# Finding the share of O replaced by N that gives Tl2O (sheet) the wanted gap between filled and empty levels

This entry tracks the search for the share of O replaced by N that brings the gap between filled and empty levels of Tl2O (sheet) to 1.2 eV, within 0.1 eV, using r2SCAN calculations in VASP 6.6.1. The available runs cover 0, 6.25, 11.11 and 25 %, and nothing in between or beyond.

The first run, at 11.11 %, gives 0.7 eV. This is too low. A single run can't tell us which way to move, so the next run is at 6.25 %, giving 0.8 eV. The last step went the right way but not far enough, so the next run goes further, to 0 %. It gives 1.3 eV. This is close enough to the target of 1.2 eV, and the search ends after three runs.